# Which of the crystals of space group Pm-3m that contain oxygen has the wanted Debye temperature

The Debye temperature of 12 crystals of space group Pm-3m that contain oxygen is not yet known. One with 438 K, within 20 K, is wanted. They are calculated one at a time with r2SCAN in the unnamed plane-wave code. The candidates and their volumes per atom from earlier calculations are listed in the table.

```
candidate  volume per atom (Å³)
Ca3VO4                   12.736
ZnCd3O4                  12.336
MgZn3O4                   9.622
Zn3CdO4                  10.706
NbO                      12.508
Mg3ZnO4                   9.413
Cd4SO3                   14.871
Ca3TaO4                  12.548
VO                        9.827
CeZr3O8                  11.564
TaO                      12.423
V4N3O                     8.703
```

The candidates are crystals of space group Pm-3m that contain oxygen. In earlier results for such crystals, a larger volume per atom mostly went with a lower Debye temperature. This rule guides the search.

The first candidate is Mg3ZnO4. Its Debye temperature comes out at 804 K.

Since this exceeds the target, the search moves to a larger volume per atom. Ca3VO4 has 12.736 Å³ and gives 681 K.

That is too high. The next candidate has a larger volume per atom. It is Cd4SO3, at 14.871 Å³, and it gives 347 K.

After three runs, the search stops here. The wanted crystal should have a volume per atom from 12.736 Å³ to 14.871 Å³. This follows from the results so far and the search rule. No remaining candidate lies in that window. The closest result was for Cd4SO3, with 347 K.